HfNbS4 (single layer): film height against biaxial strain in its plane

Problem: find the biaxial strain in its plane for which the film height of HfNbS4 (single layer) equals 3.074 Å within a tolerance of 0.006 Å. Calculations use PBE in GPAW. Consider only -2, -1, 0, +1 and +2 %, since runs at any other setting are not possible here.

At 0 %, the calculation yields 3.018 Å. This is too low. One run does not show which direction raises the value, so a second run is made at +1 %. It gives 2.987 Å. A linear estimate based on the last two runs gives about -1.8 %. At -2 %, the nearest available setting, the result is 3.078 Å. With 3.078 Å at -2 %, the search is complete after three runs.